**MgHgS2 (R3m): finding the right biaxial strain in the (0001) plane for a target volume per atom**

What biaxial strain in the (0001) plane puts the volume per atom of MgHgS2 (R3m) at 25.34 Å³? Within 0.07 Å³ is good enough. We try settings one by one with vdW-DF-cx in SIESTA. Runs are possible at -3, -1.5, 0, +1.5 and +3 %. That's the full list.

The first run is at -1.5 %, and it gives 24.25 Å³. So far the value is too low. We know that stretching a crystal usually gives it more volume. So the next setting is +1.5 %. It gives 24.96 Å³.

The straight line through the last two results reaches the target near +3.1 %. So next is +3 %, the closest we have. That gives 25.31 Å³. Close enough to 25.34 Å³. We can stop.